Using VASP 6.6.1 with SCAN, we calculate the formation energy of 11 crystals that contain lead one by one until one comes to -3.288 eV/atom, within 0.100 eV/atom. Earlier calculations give the mean nearest-neighbour distance of each candidate:

```
candidate           mean nearest-neighbour distance (Å)
SrZr2PbO6 (P4/mmm)                               2.2413
Ag2PbAsI (P3m1)                                  2.7297
Rb2PbPBr (Cmmm)                                  3.0394
Pb2SeS (P4/mmm)                                  3.0253
TiSnPb2O6 (P4/mmm)                               2.1319
ZrPbSeO2 (P4/mmm)                                2.3802
Si3GeSnPb3 (Cm)                                  2.5590
SrHf2PbO6 (P4/mmm)                               2.2142
Sn4PbS5 (I4/mmm)                                 2.8399
SrTi2PbO6 (P4/mmm)                               2.1195
SiSn2Pb5 (R3m)                                   2.8167
```

Candidates are chosen using a trend seen in earlier results for crystals that contain lead. Those with a larger mean nearest-neighbour distance mostly show a higher formation energy.

1. The first result, for Pb2SeS, is -0.608 eV/atom.
2. The result exceeds the target. We move to a smaller mean nearest-neighbour distance and take SrZr2PbO6 (2.2413 Å), which yields -3.181 eV/atom.
3. From the last two results, a linear estimate points to a mean nearest-neighbour distance of roughly 2.2087 Å. Among those left, SrHf2PbO6 is closest with 2.2142 Å. It returns -3.276 eV/atom.

This is within the tolerance, so this crystal is the one sought.